The target is an effective hole mass of 0.852 mₑ ± 0.009 mₑ for WMoSeS3 (P3m1). The strain along [1-100] under uniaxial stress is varied and each setting is evaluated with PBE+D3(BJ) in VASP. Calculations are available only at the following settings: -3, -1.5, 0, +1.5 and +3 %.

An initial run at +1.5 % gives 0.775 mₑ. Since the value is too low and its dependence on the setting is unknown, a second point at +3 % is calculated: 0.723 mₑ.

The change was in the wrong direction. Reversing to 0 % gives 0.813 mₑ. From a straight line through the last two runs, the target lies at about -1.3 %. The run at -1.5 %, the closest available setting, gives 0.853 mₑ. The setting -1.5 % yields 0.853 mₑ, which satisfies the target of 0.852 mₑ. Four runs were needed.